Let's find the biaxial strain in the (0001) plane at which the band gap of ZnTe (P6_3mc) hits 1.154 eV, within 0.010 eV. We use VASP with PBEsol for each run. Keep in mind that runs are possible only at -2, -1, 0, +1 and +2 %, and at no other setting.

Starting at 0 %, we get 1.245 eV. The value is above the target, and one point doesn't show us the direction. A second run at -2 % gives 1.268 eV. We moved away from the target there. So the next run is on the other side, at +2 %, and gives 1.026 eV. We know the answer lies somewhere between 0 % and +2 %. So we pick +1 % in that range and get 1.150 eV. We can stop here. The run at +1 % gives 1.150 eV, close enough to 1.154 eV, and the search took four runs.